The task is to find the strain along [001] under uniaxial stress at which Sr3V2O7 (I4/mmm) has a uniaxial stress of -2.1 GPa, allowing a deviation of 0.4 GPa. To do so, we perform calculations with PET-OMAD-S in UPET. The calculations can be carried out only at the following settings: -2, -1, +1 and +2 %.

At +2 %, the calculated value is 3.7 GPa. Our result is too high, and we use what is known to decide the next step. As more stretching needs more tensile stress, the appropriate setting is -1 %. With it we obtain -2.1 GPa. With this result the target is met within the tolerance. In total the search required two runs.